### Identifying, among crystals that contain indium, a crystal with a specified volume per atom

To find a crystal with a volume per atom of 30.17 Å³, within 0.80 Å³, among 11 crystals that contain indium, the candidates are calculated successively with PET-OMat-S in UPET. Known values of the mean atomic mass for all candidates are collected in the table below.

\begin{tabular}{lr}
\hline
candidate & mean atomic mass (u) \\
\hline
In3B5N8 (C2) & 31.91 \\
NaSrInHg (P4/nmm) & 106.50 \\
InFe2Rh3 (P-3m1) & 89.21 \\
InPt5As (P4/mmm) & 166.45 \\
Ga3InN4 (P-6m2) & 47.50 \\
Ga4In2AsN5 (Cm) & 54.46 \\
InGe (zinc blende) & 93.72 \\
Ga2InCuTe4 (I-42m) & 103.53 \\
Al4InSb5 (R3m) & 83.15 \\
InAlN2 (C2) & 42.45 \\
InAlSb2 (P4/mmm) & 96.33 \\
\hline
\end{tabular}

For crystals that contain indium, earlier results suggest that a higher mean atomic mass usually accompanies a larger volume per atom, and the candidates are chosen with this in mind.

The first calculation, for InAlSb2, gives a volume per atom of 26.50 Å³. Being too low, this value points to a crystal with a higher mean atomic mass. NaSrInHg, with 106.50 u, is calculated next and gives 30.16 Å³. This crystal thus satisfies the criterion, and the search ends here.